Among 10 indium vacancies, one with a defect formation energy of 4.3 eV, within 0.3 eV, is sought. Candidates are calculated one at a time with LDA in VASP.

The table below lists the outward shift of the neighbours of every candidate, taken from earlier calculations.

```
candidate    crystal structure                                      defect  mean outward shift of neighbours (Å)
In5SbAs2P2                 R3m  In vacancy (site 5 of 5), cell of 29 atoms                                 -0.55
InBP2                      R3m                In vacancy, cell of 27 atoms                                 -0.41
InSb               zinc blende                In vacancy, cell of 31 atoms                                 -0.50
AlGa3In2Sb6               P3m1  In vacancy (site 2 of 2), cell of 35 atoms                                 -0.49
In2Ge2O7                 Fd-3m                In vacancy, cell of 43 atoms                                  0.11
AlInS3                P6_3/mmc                In vacancy, cell of 29 atoms                                 -0.03
AlIn6P7                  I-4m2  In vacancy (site 2 of 3), cell of 27 atoms                                 -0.30
ScAlInN3                  P3m1                In vacancy, cell of 23 atoms                                  0.09
GaInO3                     R3c                In vacancy, cell of 39 atoms                                  0.14
AlGa2In2N5                 R3m  In vacancy (site 2 of 2), cell of 39 atoms                                  0.10
```

The choice is guided by earlier results for indium vacancies, in which the defect formation energy is mostly higher where the outward shift of the neighbours is larger.

1. The search starts with the In vacancy in GaInO3, which gives 9.2 eV.
2. Since the result lies above the target, the next candidate should have a smaller outward shift of the neighbours. The choice is the In vacancy in AlIn6P7 (-0.30 Å), giving 4.3 eV.

The result meets the target of 4.3 eV within the tolerance, so this is the crystal sought.